### Setting the density of La2Ti2O7 (Fd-3m) by varying the biaxial strain in the (001) plane

Which biaxial strain in the (001) plane gives La2Ti2O7 (Fd-3m) a density of 5.80 g/cm³, allowing 0.01 g/cm³? The answer comes from calculations with PBEsol, run in the unnamed code. Runs can only be done at -1, 0, +1 and +2 %. Nothing in between is available.

Starting at +1 %, the calculation returns 5.73 g/cm³.
So far the result is too low. It is known that stretching a crystal usually lowers its density. This points to −1 % as the next setting, and it gives 5.86 g/cm³.
Joining the last two results by a straight line gives about −0.1 % for the target. At 0 %, the nearest setting, the result is 5.79 g/cm³.
The target of 5.80 g/cm³ is met within the tolerance, and the search finishes after three runs.